**Finding the biaxial strain in the (10-10) plane that gives Al4C3 (R-3m) a target density**

For Al4C3 (R-3m), find the biaxial strain in the (10-10) plane that gives a density of 3.080 g/cm³, within 0.009 g/cm³. Method PBEsol, program VASP. Runs are possible only at -3, -2, -1 and 0 %.

At 0 % the result is 2.973 g/cm³. The result so far is too low, and stretching a crystal usually lowers its density. -2 % is therefore next and gives 3.061 g/cm³.

Not yet there, so further on to -3 %: 3.106 g/cm³. The search ends with no setting in tolerance. The results for the neighbouring settings -3 % and -2 % bracket the target of 3.080 g/cm³. -2 % comes closest, at 3.061 g/cm³. Interpolating linearly between them gives about -2.4 %.